**A search among crystals of three elements for a chosen volume per atom**

Using r2SCANh in VASP, we calculate the volume per atom of 15 crystals of three elements one by one until a value of 12.31 Å³, within 0.90 Å³, is found.

The known values of the mean atomic mass for all candidates are collected in the table below.

\begin{tabular}{lrr}
\hline
candidate & structure & mean atomic mass (u) \\
\hline
CaSnSe2 & P4/mmm & 79.2 \\
Mg3CdTe4 & P-43m & 87.0 \\
SrHfN2 & R-3m & 73.5 \\
Mg3ZnTe4 & P-43m & 81.1 \\
CaHfN2 & R-3m & 61.6 \\
KNbO3 & R3m & 36.0 \\
HfZnN2 & R-3m & 68.0 \\
GaAgSe2 & I-42d & 83.9 \\
AgBS2 & I-42d & 45.7 \\
MgWN2 & P6\_3/mmc & 59.0 \\
LiBS2 & I-42d & 20.5 \\
TiZnO3 & R-3 & 32.2 \\
Mg3HgTe4 & P-43m & 98.0 \\
NaGaSe2 & I-42d & 62.7 \\
LaSiO & R-3m & 61.0 \\
\hline
\end{tabular}

Among crystals of three elements, a higher mean atomic mass mostly goes with a larger volume per atom, as earlier results show. This tells us which candidates to try first.

The first candidate is Mg3CdTe4. Its volume per atom is 33.89 Å³. Since the value is too high, we choose TiZnO3, which has a lower mean atomic mass of 32.2 u. The calculation yields 10.29 Å³. Drawing a straight line through the last two results, we expect the target near a mean atomic mass of 36.9 u. The closest remaining candidate is KNbO3 (36.0 u), which yields 12.89 Å³. This is close enough to the target of 12.31 Å³, so this is the crystal we set out to find.